Picking one of the crystals of space group P6_3/mmc to match a Young's modulus

Calculations with PET-MAD-S 1.6 in UPET, done one candidate at a time, were used to find which of 9 crystals of space group P6_3/mmc has a Young's modulus of 164.0 GPa, within 10.0 GPa.

Known volumes per atom from earlier calculations, per candidate:

| candidate | volume per atom (Å³) |
|---|---|
| ScN | 13.316 |
| GaInS3 | 21.175 |
| AlW3C2 | 12.357 |
| GaInSe3 | 24.893 |
| KBeSb | 27.785 |
| Sn | 35.574 |
| BeInAs | 21.210 |
| Ti3AlSi2 | 17.003 |
| Hf4AlN3 | 13.604 |

Earlier results for crystals of space group P6_3/mmc show that those with a larger volume per atom mostly have a lower Young's modulus. That guides the choice here.

1. First candidate: KBeSb, with a Young's modulus of 60.0 GPa.
2. That is below target. Next is GaInS3, with a smaller volume per atom of 21.175 Å³. Result: 77.3 GPa.
3. The result is too low. Hf4AlN3, whose volume per atom is 13.604 Å³ and so smaller, gives 296.1 GPa.
4. From a straight-line estimate the target should lie at a volume per atom of about 18.175 Å³. Next is Ti3AlSi2 (17.003 Å³), giving 103.9 GPa.

Result after four runs: no hit. Based on the values so far and the search rule, the crystal being sought should have a volume per atom between 13.604 Å³ and 17.003 Å³, but none of the untried candidates falls in that range. Closest was Ti3AlSi2 at 103.9 GPa.